The task is to locate the biaxial strain in the (0001) plane for which the density of ReSeS (P-3m1) equals 9.185 g/cm³, with a tolerance of 0.020 g/cm³. All runs use PBE+D3(BJ) in VASP. Runs can be carried out at -2, -1, 0, +1 and +2 %, and at no other settings.

A first calculation is made at -2 % and gives 9.333 g/cm³. Given that stretching a crystal usually lowers its density, and that the present value is too high, the setting 0 % follows. Its result is 9.181 g/cm³.

With this value inside the tolerance, no further runs are needed. An interpolation between the calculated points places exactly 9.185 g/cm³ at about -0.05 %.